**The effective hole mass of crystals of space group I4/mmm and a search for a target value**

The task is to find which of 13 crystals of space group I4/mmm comes to an effective hole mass of 0.489 mₑ, allowing 0.040 mₑ. The candidates are calculated with r2SCAN in the unnamed code, one at a time. Earlier calculations give the minimum direct gap for every candidate, as shown in the following table.

```
candidate     minimum direct gap (eV)
Na2La2Si3O10                      4.3
YAl4N5                            1.2
Li2La2Si3O10                      4.3
Mg3Zn2O5                          3.9
Ag5BrCl4                          2.7
K2La2Si3O10                       4.1
MgPb2Te2Se                        1.4
Sr2SiO4                           5.2
Ti2Pb3O7                          2.2
Sr4Hf3O10                         4.5
Sc3In2N5                          1.0
Li5BrCl4                          6.8
Sc3Ga2N5                          0.8
```

For crystals of space group I4/mmm, previous calculations suggest that a larger minimum direct gap usually goes together with a larger effective hole mass. The search made use of this trend.

The first calculation is for MgPb2Te2Se and gives 0.155 mₑ. The value is too low. The next choice is therefore Ti2Pb3O7, which has a larger minimum direct gap of 2.2 eV, and its result is 0.481 mₑ. With this value inside the tolerance, this crystal is the one that was looked for.